For BaSrTi2O6 (P4/mmm), the biaxial strain in the (100) plane is changed until the strain normal to the plane comes to -0.8 %, within 0.2 %. Method: revPBE. Program: SIESTA. Runs are available only at -2.4, -1.2, +1.2 and +2.4 %.

Run 1 at -1.2 % gives 0.8 %.
The value so far is too high. Since a crystal that is stretched in a plane usually gets thinner across it, the next setting is +2.4 %. It gives -1.6 %.
The last two runs, joined by a straight line, point to about +1.2 %. The closest available setting is +1.2 %, which gives -0.8 %.
This is within the tolerance. The search ends.